Among 11 crystals of space group R-3m that contain oxygen, we look for one with a Fermi velocity of 2.0 ×10⁵ m/s, within 0.2 ×10⁵ m/s. The Fermi velocity is calculated with PBE in CP2K 2026.2 for one candidate after another. The atomic positions and cell shapes come from an earlier relaxation with PBEsol.

Each candidate's mean atomic mass is already available. The table below collects these values.

| candidate | mean atomic mass (u) |
|---|---|
| LiNiO2 | 24.4 |
| Ti2NO | 31.4 |
| MgFeO2 | 28.0 |
| CoNiO2 | 37.4 |
| NaMoO2 | 37.7 |
| Hf2CO | 96.2 |
| NiAgO2 | 49.6 |
| Nb2CO | 53.5 |
| TaInO2 | 81.9 |
| LiMoO2 | 33.7 |
| LiWO2 | 55.7 |

Among crystals of space group R-3m that contain oxygen, a higher mean atomic mass has mostly gone together with a higher Fermi velocity in earlier results, and this guides our choice. The first candidate is CoNiO2, and its Fermi velocity comes out as 2.8 ×10⁵ m/s. This is too high, so we turn to a crystal with a lower mean atomic mass: MgFeO2, whose mean atomic mass is 28.0 u. It gives 2.0 ×10⁵ m/s. This is the crystal we were looking for, and the search ends here after two runs.